**Screening crystals that contain bromine for a target formation energy**

Among 14 crystals that contain bromine, one with a formation energy of -2.0522 eV/atom, within 0.0400 eV/atom, is sought. Calculations use PBE+D3(BJ) in ABINIT 10.8.3, one candidate per run. Earlier calculations provide the following volumes per atom for the candidates.

\begin{tabular}{lr}
\hline
candidate & volume per atom (Å³) \\
\hline
Cs2BrCl (Heusler) & 37.9 \\
K2CaH2Br2 (P4/mmm) & 28.1 \\
Mg4I3Br5 (Cm) & 29.5 \\
Cs2SnBr6 (Fm-3m) & 35.9 \\
Bi4BrCl3O4 (I4mm) & 19.3 \\
Bi2IBrO2 (P4mm) & 22.8 \\
Mg4I7Br (P3m1) & 32.8 \\
Mg4I5Br3 (Cm) & 31.2 \\
Bi4Br3ClO4 (I4mm) & 20.5 \\
Bi2BrClO2 (Imma) & 20.0 \\
MgB2Br8 (P-3m1) & 30.2 \\
As2IBrO2 (P4mm) & 18.9 \\
P5Br2 (R-3m) & 19.1 \\
MgBr2 (CdI2 type) & 26.4 \\
\hline
\end{tabular}

Earlier results for crystals that contain bromine mostly pair a larger volume per atom with a lower formation energy. The next candidate is chosen on that basis.

First run: Bi4Br3ClO4, giving -1.2902 eV/atom.

To bring the value down, MgB2Br8 (volume per atom 30.2 Å³, so larger) is tried: -0.7562 eV/atom.

The rule of thumb fails for MgB2Br8: its result is further from the target. Factors besides volume per atom play a part. Cs2SnBr6 follows, chosen for its larger volume per atom of 35.9 Å³. Result: -1.5152 eV/atom.

The result is above target. Next is Cs2BrCl, with a larger volume per atom of 37.9 Å³, giving -2.0459 eV/atom.

This is close enough to -2.0522 eV/atom. The crystal sought has been found after four runs.